### Searching among crystals that contain gallium for a target band gap

The task is to find, among 14 crystals that contain gallium, a crystal with a band gap of 1.7 eV, within 0.1 eV. Candidates are calculated one after another with PBE in VASP. The following table gives the mean nearest-neighbour distance of the candidates, as obtained in earlier calculations.

| candidate | structure | mean nearest-neighbour distance (Å) |
|---|---|---|
| GaFeSb2O6 | R3 | 1.9526 |
| AlGa3As2P2 | Fmm2 | 2.4170 |
| V3Ga | P6_3/mmc | 2.6311 |
| Ga2Fe | P4/mmm | 2.5536 |
| GaCu2BS4 | I-4 | 2.0875 |
| Y6ScGaN8 | C2/m | 2.3598 |
| Li4AlGa3O8 | C2 | 1.8580 |
| ScAl2GaSiO8 | Cm | 1.8349 |
| Ga2O3 | R3m | 1.9710 |
| GaFe2NiN | P4/mmm | 2.0538 |
| InGaZnO4 | Imma | 2.0511 |
| Al2GaBAs4 | P3m1 | 2.3362 |
| GaInN2 | Pm | 2.0269 |
| Ga7SbAs3N3 | R3m | 2.1804 |

In earlier results for crystals that contain gallium, the mean nearest-neighbour distance and the band gap mostly move in opposite directions: a larger mean nearest-neighbour distance goes with a smaller band gap. This is used to select the next candidate.

1. For Y6ScGaN8, taken first, the result is 0.4 eV.
2. This is too low, so a crystal with a smaller mean nearest-neighbour distance is chosen next: GaCu2BS4, with a mean nearest-neighbour distance of 2.0875 Å. It gives 1.6 eV.

This agrees with the target of 1.7 eV within the tolerance, which identifies the crystal sought after two runs.